From a pool of 10 crystals that contain sulfur, one candidate at a time is calculated with PBE in SIESTA 5.4.2, with the goal of finding a mean nearest-neighbour distance of 2.522 Å to within 0.010 Å.

Each candidate is listed below together with its mean atomic mass, which is known beforehand.

```
candidate   structure  mean atomic mass (u)
CdCuS2            R3m                    60
LiCuS        P6_3/mmc                    34
TiCdCu2S4       I-42m                    52
W3S8             Cmmm                    73
ZnCdHg8S10       C222                   105
HgS            P3_121                   116
ScCuS2           P3m1                    43
ZrVS8            P422                    40
Mg3HgSeS3          Pm                    56
SnPbTeS           R3m                   121
```

Earlier results for crystals that contain sulfur indicate that those with a higher mean atomic mass mostly also have a larger mean nearest-neighbour distance, and this trend guides the choice of candidates. We begin with Mg3HgSeS3, for which the mean nearest-neighbour distance is 2.507 Å. Since the result lies below the target, the next candidate should have a higher mean atomic mass. The choice is CdCuS2 (60 u), giving 2.374 Å. The result for CdCuS2 moved away from the target, contrary to the rule of thumb, indicating that the mean atomic mass alone does not determine the outcome. The search therefore continues. With the value too low, a higher mean atomic mass is sought, and W3S8 (73 u) is selected. It returns 2.350 Å. W3S8 does not follow the expected trend, as its result lies further from the target. Evidently the mean atomic mass is not decisive on its own, and further candidates are calculated. With the value too low, a higher mean atomic mass is sought, and ZnCdHg8S10 (105 u) is selected. It returns 2.517 Å. This crystal thus satisfies the target, and the search ends after four runs in total.